## Thickness of a film with (110) faces and the surface energy of Ti2Ag (I4/mmm): locating a target value

We want the surface energy of Ti2Ag (I4/mmm) to be 2.177 J/m², within 0.009 J/m². The question is which thickness of a film with (110) faces gives this. Calculations with LDA in the unnamed code answer it. Calculations are available only at 4, 8.1, 12.1 and 16.1 Å.

The first run is at 16.1 Å. It gives 2.200 J/m². Since the first run sits at the end of the range and gives a value that is too high, only one direction is open. We try 12.1 Å. This gives 2.198 J/m². The last step went the right way, but not far enough. So the next run is at 8.1 Å, further on. It gives 2.174 J/m². This value is close enough to the target of 2.177 J/m². The search stops here.